Which of these 13 crystals that contain gallium has a band gap of 1.28 eV, within 0.08 eV? We calculate the band gap for one candidate at a time, using LDA in Quantum ESPRESSO. A different method, r2SCAN, was used earlier to relax the crystal structures. For every candidate, the mean atomic mass is known in advance:

| candidate | structure | mean atomic mass (u) |
|---|---|---|
| Sc6Al3GaIn2N12 | P-1 | 34.09 |
| MgGa2Se4 | I-42m | 68.52 |
| Ga4CdAs4S | R3m | 72.30 |
| GaSb | zinc blende | 95.74 |
| Zn2GaCuSe4 | R3m | 72.49 |
| Al2GaInSb4 | R3m | 90.69 |
| MgGaInO4 | R3m | 38.98 |
| GaCuS2 | Amm2 | 49.35 |
| Al4GaInAs2P4 | C2 | 47.18 |
| Al3GaIn2Sb6 | P3m1 | 92.57 |
| Ga2Cu3Ag | P3m1 | 72.99 |
| Ga2S3 | Cc | 47.13 |
| KGaF4 | I-4m2 | 30.80 |

Earlier results tell us something useful about crystals that contain gallium: when the mean atomic mass is higher, the band gap is mostly smaller. This guides which candidate we pick.

1. We begin with Ga2Cu3Ag, and the result is 0.00 eV.
2. Since the result is too low, the next candidate should have a lower mean atomic mass. We take GaCuS2 (49.35 u) and get 0.00 eV.
3. We are below the target, which points to a lower mean atomic mass. The next candidate is KGaF4, with a mean atomic mass of 30.80 u, and it gives 5.08 eV.
4. The linear estimate from the last two results is a mean atomic mass of about 44.68 u. Among those left, Ga2S3 is nearest at 47.13 u, and its result is 1.61 eV.
5. A linear estimate based on the last two results points to a mean atomic mass of about 48.68 u. We pick Al4GaInAs2P4, whose mean atomic mass of 47.18 u is nearest among the remaining crystals, and get 1.34 eV.

This crystal matches the target of 1.28 eV, so we are done after five runs.